Here the task is to find, among 12 crystals of space group I-42m, a crystal with a maximum atomic spin moment of 4.02 μB, within 0.10 μB. The maximum atomic spin moment is calculated in VASP with PBE, candidate by candidate.

Previous calculations provide the mean nearest-neighbour distance for all candidates.

| candidate | mean nearest-neighbour distance (Å) |
|---|---|
| SrCaRu2O6 | 2.10 |
| Mn2Fe2Ni7Pt5 | 2.59 |
| CoCu2SiS4 | 2.22 |
| La4Mn2FeCoSn4 | 2.86 |
| MnGa2Se4 | 2.47 |
| NaMn2InSe4 | 2.58 |
| CoCu2SiO4 | 1.81 |
| LaTiAl2O6 | 1.99 |
| SrRu2PbO6 | 2.12 |
| MnCu2SnTe4 | 2.65 |
| Cu2HgSnO4 | 2.08 |
| AlFe6PN2 | 1.99 |

Earlier results for crystals of space group I-42m show that those with a larger mean nearest-neighbour distance mostly have a larger maximum atomic spin moment. This relation guides the choice among the candidates.

The search starts with Mn2Fe2Ni7Pt5, which gives 3.59 μB.

The result is too low. The next candidate therefore has a larger mean nearest-neighbour distance: MnCu2SnTe4, at 2.65 Å, which gives 4.05 μB.

This crystal meets the target, and the search ends after two runs.